Using PBE in ABINIT, I compute the formation energy of one candidate after another among 15 crystals that contain calcium until one is at -1.3501 eV/atom to within 0.1000 eV/atom. The volume per atom for every candidate is known from previous runs. Here they are:

| candidate | structure | volume per atom (Å³) |
|---|---|---|
| Ca4TeS3 | Pm-3m | 25.817 |
| CaF2 | fluorite | 13.907 |
| CaTi2PbO6 | I-42m | 11.961 |
| CaMgS2 | R-3m | 20.500 |
| CaTi2PbO6 | P4mm | 13.368 |
| BaCaZr2O6 | Amm2 | 14.770 |
| CaMgGe2O6 | R-3 | 12.595 |
| Ca2NCl | P-3m1 | 19.501 |
| Ca2SnO4 | Pbam | 13.436 |
| Ca2SbPO6 | Fm-3m | 12.198 |
| CaGe2 | CdI2 type | 23.596 |
| CaZrSb2 | R-3m | 28.285 |
| CaZrAs2 | R-3m | 23.162 |
| CaZrP2 | R-3m | 21.213 |
| BaCaSn2O6 | Fm-3m | 13.967 |

I go by a trend among crystals that contain calcium: a larger volume per atom usually comes with a higher formation energy. Starting with Ca2NCl, I get a formation energy of -1.5290 eV/atom. The result is below the target, so I picked CaMgS2, with a larger volume per atom of 20.500 Å³. Result: -1.7812 eV/atom. CaMgS2 went the wrong way, contrary to the rule of thumb. Clearly the volume per atom is not the only factor. To bring the value up I chose CaZrAs2, whose volume per atom of 23.162 Å³ is larger. Its result is -1.1917 eV/atom. Above target. Next candidate: CaZrP2, volume per atom 21.213 Å³, which is smaller. It gives -1.3056 eV/atom. This is within tolerance, so the search ends here after four runs.